The question considered here is which of 14 crystals that contain niobium reaches a density of 10.28 g/cm³ to within 0.30 g/cm³. Calculations in VASP with LDA address it, candidate by candidate.

Each candidate is listed below together with its mean atomic mass, which is already known.

| candidate | structure | mean atomic mass (u) |
|---|---|---|
| TaNbP2 | Imm2 | 84.0 |
| K2TaNbO6 | R3m | 44.8 |
| Hf2Nb2C3N | R3m | 74.1 |
| TaNbMo2O8 | Cmm2 | 49.5 |
| ScNbO4 | P2/c | 33.6 |
| TaNb5 | P2/m | 107.6 |
| Ta2NbN3 | R32 | 82.8 |
| TiNb2VO8 | Cm | 34.4 |
| Nb3Al2Mo3 | Pmm2 | 77.6 |
| TiNbRu2 | Heusler | 85.7 |
| NbSi3Ge2C2 | P3m1 | 43.3 |
| TaNbN2 | Imm2 | 75.5 |
| NbAs | I4_1md | 83.9 |
| TiNbMn3Fe | Cmc2_1 | 60.2 |

Among crystals that contain niobium, a higher mean atomic mass has generally been found to accompany a higher density in earlier results. The selection of candidates is guided accordingly.

The first candidate is Nb3Al2Mo3, with a density of 8.24 g/cm³. This value is too low, so a crystal with a higher mean atomic mass is considered next: TiNbRu2, whose mean atomic mass is 85.7 u. It gives 9.79 g/cm³. To raise the result, a candidate with a higher mean atomic mass is selected, namely TaNb5 (107.6 u). It yields 10.42 g/cm³. As this value is within the tolerance of the target, the search is concluded, and this crystal is the one sought.